To find which of 14 crystals of three elements reaches a Debye temperature of 140.14 K within 20.00 K, the candidates are calculated in turn with AM05 in VASP. Previous calculations have determined the mean nearest-neighbour distance of each candidate. These values are collected in the table below.

```
candidate         structure  mean nearest-neighbour distance (Å)
Cd2SeS                P-4m2                               2.5698
SrMgTe2              P4/mmm                               3.1729
Hg2SeS                P-4m2                               2.5938
BaTiO3     cubic perovskite                               2.1613
SrMgS2               P4/mmm                               2.8364
SrMgO2               P4/mmm                               2.3987
Al3SbAs2              I-4m2                               2.5122
HfPN3                  Amm2                               1.7284
FeRu2Pb             Heusler                               2.6929
Zn2SeS                P-4m2                               2.3665
La3SnO                Pm-3m                               2.7028
KAg2Sb              Heusler                               3.0951
Zn2SO                 P-4m2                               2.0965
TiSiO4                F-43m                               1.6557
```

For crystals of three elements, earlier results indicate that the Debye temperature is mostly lower where the mean nearest-neighbour distance is larger. The search uses this to decide which candidate to try.

The first calculation is for HfPN3. Its Debye temperature comes out as 467.73 K.

Because the value is too high, the search turns to La3SnO, which has a larger mean nearest-neighbour distance (2.7028 Å). The calculation gives 262.24 K.

Since the value is too high, a candidate with a larger mean nearest-neighbour distance is chosen next. This is KAg2Sb, whose mean nearest-neighbour distance is 3.0951 Å, and its result is 141.68 K.

With this result inside the tolerance, the crystal is identified, and the workflow stops after three runs.